For AlBN2 (P-3m1), the aim is to find the pressure at which the lattice parameter a comes to 2.8516 Å within 0.0009 Å. Calculations with PET-OMAD-S+D3(BJ), carried out in UPET, settle the matter. Only the settings 0, 1.5, 3, 4.5 and 6 GPa are open to calculation, which means that the value in question has to be located within this fixed set.

The first run, at 0 GPa, gives 2.8648 Å.

It is known that pressure usually shortens the lattice parameters. With the current value too high, this fixes the side on which the search must continue, and the run with 3 GPa returned 2.8538 Å.

The direction was right but the step too small, so the next run is made further on, at 4.5 GPa, and gives 2.8495 Å.

The search ends without a setting that meets the tolerance. The neighbouring settings 3 GPa and 4.5 GPa give results on either side of 2.8516 Å, but neither lies close enough to it. The nearer of the two is 4.5 GPa, with 2.8495 Å, and a straight line between the two results reaches 2.8516 Å at about 3.8 GPa.